Share of As replaced by P as a means of setting the density of ZnInAsTe (R3m)

For ZnInAsTe (R3m), the share of As replaced by P is sought that yields a density of 5.547 g/cm³, with a tolerance of 0.020 g/cm³. Answers are obtained from PBEsol calculations carried out with the unnamed plane-wave code. Calculations could be carried out only at 0, 33.3, 66.7 and 100 %.

The search starts at 0 % and returns 5.651 g/cm³.

A result that is too high at the outermost setting leaves only one direction open. The subsequent run therefore used 66.7 %, for which the value was 5.417 g/cm³.

A straight line through the last two runs reaches the target at approximately 30 %. The nearest available setting, 33.3 %, gives 5.536 g/cm³.

The value thus meets the target of 5.547 g/cm³ within the stated tolerance, and the search ends here after three runs.